Task: find the biaxial strain in the (100) plane at which the strain normal to the plane of K2Hg3Ge2S8 (C2) reaches 0.42 %, within 0.09 %. Calculations use r2SCAN in GPAW. Only -1, -0.5, +0.5 and +1 % are available as settings for the runs.

The first run, at +1 %, gives -0.91 %. The result so far is too low, and a crystal that is stretched in a plane usually gets thinner across it. On that basis the search continues with +0.5 %, which returns -0.45 %.

The last two runs, joined by a straight line, point to roughly -0.45 %. Run at -0.5 %: 0.45 %. This agrees with the target within tolerance, which ends the search.